The target is a mean nearest-neighbour distance of 1.8905 Å for SiC (P3m1), within 0.0005 Å. The setting to vary is biaxial strain in the (11-20) plane. Each run uses CHGNet 0.3.0+D3(BJ) in the chgnet package. The settings at which a calculation may be performed are restricted to 0, +0.75, +1.5 and +2.25 %.

A first calculation at 0 % gives 1.8813 Å.
So far the result was too low. It is known that stretching a crystal usually moves its atoms apart. That pointed to +1.5 % as the next setting. The run gave 1.8855 Å.
The result came closer to the target. The next run moves further, to +2.25 %. It yields 1.8904 Å.
The value is close enough to the target. No further runs are needed.